Which of 11 crystals that contain oxygen has an electronic permittivity of 6.12, within 0.06? I calculate the electronic permittivity with PBEsol in VASP 6.6.1, one candidate at a time.

From earlier calculations I already know the minimum direct gap of each candidate:

```
candidate,structure,minimum direct gap (eV)
LiLuO2,I4_1/amd,3.9
Mg4ZnO5,Immm,3.5
Li2SiO3,Cmc2_1,5.5
GaHO2,Pmn2_1,3.4
Sr2ZrHfO6,P4/m,3.6
Ba2CuClO2,R-3m,2.3
MgZnO2,I4_1/amd,3.1
Ca3ZnO4,Cmmm,3.0
Li3NbO8,I-42m,2.4
Ti2GeSnO8,Cmm2,1.6
Mg2NbAlO6,Fm-3m,1.7
```

Among crystals that contain oxygen, a larger minimum direct gap mostly goes with a lower electronic permittivity, as earlier results show. This tells me which candidate to try. First I calculate Mg4ZnO5, which gives 3.53. To bring the value up, I go to a crystal with a smaller minimum direct gap: Ti2GeSnO8 (1.6 eV). It gives 6.09. After two runs, Ti2GeSnO8 gives 6.09 and so meets the target.